The aim here is to find the pressure at which the lattice parameter c of VW3Se2S6 (P3m1) reaches 24.787 Å within 0.070 Å, using r2SCAN+D3(BJ) calculations in the unnamed code. Runs are available at 0, 1, 2 and 4 GPa and at no other settings, which means the setting in question can only be one of these.

The initial run is made at 2 GPa and gives 24.319 Å. It is known that pressure usually shortens the lattice parameters. With the current value too low, this pointed the search toward 1 GPa, and the run there gave 24.599 Å. A straight line through the last two runs reaches the target at about 0.3 GPa, so the nearest available setting, 0 GPa, is taken next and gives 24.971 Å. Here the search stops short of success: the target 24.787 Å lies between the results for 0 GPa and 1 GPa, with no setting in between, and neither result is within the tolerance. The closer one is 0 GPa, at 24.971 Å, and linear interpolation suggests about 0.5 GPa.